The task is to find which of 11 crystals that contain arsenic has a longitudinal speed of sound of 7.5 km/s, within 0.1 km/s. We calculate the longitudinal speed of sound for one candidate at a time with PBE in VASP.

The table below lists the volume per atom of each candidate, taken from earlier calculations.

| candidate | structure | volume per atom (Å³) |
|---|---|---|
| Al2In2AsP3 | Cmm2 | 24.118 |
| ZnGeAs2 | I-42d | 23.528 |
| ScAs | rock salt | 20.667 |
| Al5AsP4 | I-4 | 21.357 |
| CdPbAs2 | P-4m2 | 31.170 |
| InAs | wurtzite | 29.649 |
| Ga3BAs4 | P-43m | 20.981 |
| B4SbAs2P | P-42m | 14.414 |
| Si2As2O | Cmc2_1 | 21.012 |
| Ga2AsP | P3m1 | 22.238 |
| NaAsSeS | R3m | 22.069 |

Within crystals that contain arsenic, earlier results link the two properties. Crystals with a larger volume per atom mostly have a lower longitudinal speed of sound, and we pick the next candidate with this in mind.

For ZnGeAs2, the first crystal we try, the result is 4.6 km/s. To bring the result up, we choose B4SbAs2P, whose volume per atom of 14.414 Å³ is smaller. Its result is 7.5 km/s. That matches the target within the tolerance, and the search ends with this crystal.